Selecting crystals of space group Pm-3m that contain tellurium by longitudinal speed of sound

Target: a longitudinal speed of sound of 3.21 km/s (within 0.05 km/s) among 9 crystals of space group Pm-3m that contain tellurium. Candidates are calculated one at a time with PBE using VASP. The following values of mean nearest-neighbour distance come from earlier calculations on the candidates.

```
candidate	mean nearest-neighbour distance (Å)
K8Te3Se	3.461
Ge4TeS3	2.809
Te	3.201
Pb4Te3S	3.223
Pb4TeS3	3.084
Sn3PbTe4	3.222
SnPb3Te4	3.262
Ge4Te3S	2.948
Ba4TeSe3	3.386
```

Among crystals of space group Pm-3m that contain tellurium, a larger mean nearest-neighbour distance has mostly gone with a lower longitudinal speed of sound in earlier results. The choice of the next candidate relies on this, within crystals of space group Pm-3m that contain tellurium only.

A first calculation for SnPb3Te4 yields 3.13 km/s.

The result falls short of the target. Next is Pb4Te3S, whose mean nearest-neighbour distance is smaller at 3.223 Å, and it gives 3.10 km/s.

Pb4Te3S does not follow the rule of thumb, and the mean nearest-neighbour distance evidently is not all that matters. The search goes on. The next candidate, Te, has a smaller mean nearest-neighbour distance of 3.201 Å and gives 3.20 km/s.

This matches the target of 3.21 km/s within the tolerance, so the crystal is the one looked for.